**A search among crystals that contain aluminium for a chosen transverse speed of sound**

The task is to identify, from 12 crystals that contain aluminium, a crystal whose transverse speed of sound equals 3.42 km/s within 0.09 km/s. I proceed candidate by candidate, calculating the transverse speed of sound with PET-OMat-S in UPET.

I begin with the volume per atom of the candidates, known from earlier calculations and given in the table below.

```
candidate      structure  volume per atom (Å³)
Al3RhIr2          P4/mmm                13.627
AlGaAu      half-Heusler                19.033
Sc3Al2InN6          P31m                13.331
Al3AsP2            P-4m2                21.721
Al5CoRh4            P4/m                13.152
AlAs                Pa-3                21.639
MgAl4CoO8          F-43m                 9.757
Al10CuMo             R-3                15.691
Al3GaSb3As           R3m                28.440
Sc3AlGaN5             Cm                10.657
Al3NiCuRu           P4mm                12.990
ScAl2GaN4           P3m1                11.889
```

Earlier results for crystals that contain aluminium show that those with a larger volume per atom mostly have a lower transverse speed of sound. I use this to guide the choice of the next candidate. The search starts with AlAs. Its transverse speed of sound is 3.07 km/s. Too low. The next choice is therefore AlGaAu, with a smaller volume per atom of 19.033 Å³. Its result is 1.27 km/s. The result for AlGaAu does not follow the rule of thumb and lies further from the target. The volume per atom is therefore not the only factor, and I continue. As the value is too low, I went on to Sc3AlGaN5, whose volume per atom of 10.657 Å³ is smaller. The calculation gives 4.77 km/s. A straight line through the last two results puts the target at a volume per atom of about 13.888 Å³. Of the remaining candidates, Al3RhIr2 comes nearest, at 13.627 Å³, and it gives 2.97 km/s. On a linear estimate, the target corresponds to a volume per atom of about 12.885 Å³. Among the candidates not yet tried, Al3NiCuRu is closest with 12.990 Å³. Its result is 3.43 km/s. I stop here, since this crystal meets the target of 3.42 km/s.